Goal: among 10 films that contain yttrium, one with an ionisation energy of 4.25 eV, within 0.05 eV. Candidates run one by one with PBEsol in VASP 6.6.1.

Earlier calculations give the band gap of each candidate:

<table>
<tr><th>candidate</th><th>crystal structure</th><th>film</th><th>band gap (eV)</th></tr>
<tr><td>La3YO6(11-20)</td><td>P3m1</td><td>3.8 Å</td><td>2.816</td></tr>
<tr><td>Y3Si2I(11-20)</td><td>P-3m1</td><td>4.1 Å</td><td>0.384</td></tr>
<tr><td>YSc2AlInN5(010)</td><td>Imm2</td><td>6.9 Å</td><td>0.848</td></tr>
<tr><td>La2LuYO6(11-20)</td><td>P3m1</td><td>5.6 Å</td><td>2.464</td></tr>
<tr><td>Y3ScO6(0001)</td><td>–</td><td>10 Å, Sc at the surface</td><td>3.234</td></tr>
<tr><td>LaLuY2O6(11-20)</td><td>P3m1</td><td>7.4 Å</td><td>2.826</td></tr>
<tr><td>Y6Sc3Al3Se4O14(11-20)</td><td>–</td><td>8 Å, Se at the surface</td><td>2.518</td></tr>
<tr><td>NaYS2(11-20)</td><td>R-3m</td><td>5.9 Å</td><td>1.632</td></tr>
<tr><td>Y2Sc3N5(010)</td><td>Immm</td><td>4.6 Å</td><td>0.436</td></tr>
<tr><td>YIn2Cu3O6(010)</td><td>C2/m</td><td>10.1 Å</td><td>0.866</td></tr>
</table>

The choice is guided by earlier results for films that contain yttrium: where the band gap is larger, the ionisation energy is mostly higher.

Run 1 is Y2Sc3N5(010), with ionisation energy at 3.10 eV. The result is too low, so La2LuYO6(11-20) follows, its band gap larger at 2.464 eV. Result 3.85 eV. The value lies below the target, and a candidate with a larger band gap is taken: LaLuY2O6(11-20) (2.826 eV), which gives 4.30 eV. That meets the target. The search ends with this crystal after three runs.